We have 12 iridium-doped crystals and want one with a change in volume per atom of −0.90 %, give or take 0.09 %. Each candidate gets its own HSE06 calculation in the unnamed code.

The table below shows the distance to the site's neighbours of every candidate, taken from earlier calculations.

```
candidate	crystal structure	defect	mean distance to neighbours (Å)
Al3Ru4Mo	I4/mmm	Ir-doped, cell of 32 atoms	2.618
Al	Immm	Ir-doped, cell of 48 atoms	2.757
Si2N2O	Cmc2_1	Ir-doped, cell of 60 atoms	1.931
BaNi2As2O8	R-3	Ir-doped, cell of 52 atoms	1.841
HfO2	P4_2/nmc	Ir-doped, cell of 24 atoms	1.995
ZnS	P6_3mc	Ir-doped, cell of 48 atoms	2.372
TaAlCo2	Heusler	Ir-doped, cell of 32 atoms	2.631
TiCo2	cubic Laves	Ir-doped, cell of 24 atoms	2.400
Au	fcc	Ir-doped, cell of 27 atoms	2.883
Ag3Pt	Cu3Au type	Ir-doped, cell of 32 atoms	2.861
Ru	hcp	Ir-doped, cell of 36 atoms	2.663
Al6CoRh2Ru3	Cmmm	Ir-doped, cell of 48 atoms	2.595
```

For iridium-doped crystals, earlier results link the two properties in opposite directions: where the distance to the site's neighbours is larger, the change in volume per atom is mostly smaller. That pattern steers the search.

1. Ir-doped Al6CoRh2Ru3 goes first, with a change in volume per atom of 0.56 %.
2. That is too high, so we pick a crystal with a larger distance to the site's neighbours: Ir-doped Ag3Pt, with 2.861 Å. It gives −0.25 %.
3. To bring the value down, we try Ir-doped Au, with a distance to the site's neighbours of 2.883 Å, which is larger. It returns −0.84 %.

This crystal fits the target, and the search finishes after three runs.